The aim is to find the biaxial strain in the (100) plane at which the volume per atom of NaLiTaNbO6 (C2) reaches 12.97 Å³, within 0.04 Å³. This is determined by calculations with PBE in VASP. The setting can take only the values -2, -1, 0, +1 and +2 %, and no others are available for calculation.

A first calculation at 0 % gives a value of 13.37 Å³. At this stage the result was too high. It is known that stretching a crystal usually gives it more volume. Accordingly, the search moved to -2 %, where the calculated value was 12.96 Å³.

As this is within the tolerance of the target value, no further runs were made. The search required two runs. An interpolation between the runs gives about -1.95 % for exactly 12.97 Å³.